## ScIn3 (Cu3Au type): finding the biaxial strain in the (001) plane that gives the wanted in-plane stress

Here the goal is an in-plane stress of 1.30 GPa for ScIn3 (Cu3Au type), within 0.20 GPa, and the setting to vary is biaxial strain in the (001) plane. All runs use PBEsol in Quantum ESPRESSO. Keep in mind that calculations could only be done for -2, -1, +1 and +2 %.

Starting at -2 %, the result is -2.54 GPa.

Given that more stretching needs more tensile stress and that the result is too low, +1 % is next. That run returned 1.22 GPa.

Close enough: the result is within tolerance, and two runs were needed in total.